## Screening point defects in crystals that contain tantalum for a chosen defect formation energy

Goal: among 10 point defects in crystals that contain tantalum, a crystal with a defect formation energy of 1.463 eV (within 0.100 eV). Each candidate was run singly with PBE in VASP 6.6.1.

The table below records the maximum shift of a host atom of the candidates, taken from earlier calculations.

| candidate | crystal structure | defect | max. shift of a host atom (Å) |
|---|---|---|---|
| TaNbN | P31m | B interstitial, cell of 28 atoms | 0.11 |
| ZrTaCN | P3m1 | C-on-N antisite, cell of 36 atoms | 0.02 |
| YTaO4 | P2/c | O interstitial, cell of 25 atoms | 0.93 |
| TaW2Si6 | Fmmm | Si-on-W antisite, cell of 27 atoms | 0.22 |
| TaC | P6_3mc | C vacancy (site 2 of 2), cell of 31 atoms | 0.23 |
| Ta2Nb2CN3 | P3m1 | Ta vacancy (next to 3 C and 3 N), cell of 31 atoms | 0.14 |
| Ta2WMoN4 | P-6m2 | W vacancy, cell of 31 atoms | 0.19 |
| LuYTa2O8 | P2 | Ta vacancy (site 2 of 2), cell of 23 atoms | 0.98 |
| Hf2TaNbC4 | P2/m | Ta-on-Nb antisite, cell of 32 atoms | 0.01 |
| TiTaSiC3 | Imm2 | Ta-on-Ti antisite, cell of 30 atoms | 0.02 |

Previous results for point defects in crystals that contain tantalum had shown that the defect formation energy was mostly higher where the maximum shift of a host atom was larger. This was used to pick candidates.

Run 1 was on the Ta vacancy in Ta2Nb2CN3. The defect formation energy came to 3.842 eV. Above target, so the search went to the C-on-N antisite in ZrTaCN, whose maximum shift of a host atom of 0.02 Å is smaller. Result: 1.513 eV. That matched the target of 1.463 eV within the tolerance, and the search among crystals stopped here.